Crystals that contain nitrogen: selection by effective hole mass

Calculations with PBE in FLEUR are made for one candidate at a time to find which of 11 crystals that contain nitrogen has an effective hole mass of 0.43 mₑ to within 0.03 mₑ. All structures were first relaxed with PBEsol and then used as input.

Earlier calculations give the following values of band gap for the candidates.

```
candidate,structure,band gap (eV)
LuAl3N4,P3m1,2.808
YAlGa2N4,Pm,1.364
YSc2AlN4,I4/mmm,0.371
Ca3SbN,Pm-3m,0.369
ScInN2,P4/nmm,0.492
YScAl2N4,Pmm2,0.804
YScGaN3,Cmmm,0.515
YScGaN3,P3m1,0.802
YAl2InN4,P2/m,1.468
ScAlGaN3,I4mm,0.814
AlB2PN2,I-4m2,0.963
```

The choice of candidates follows a trend seen earlier for crystals that contain nitrogen. Where the band gap is larger, the effective hole mass is mostly larger as well.

The search begins with YScGaN3 (Cmmm), for which the result is 0.36 mₑ. This is too low, so a crystal with a larger band gap is next: YScAl2N4, with 0.804 eV. It gives 0.43 mₑ. This is the crystal that was looked for, and the search ends.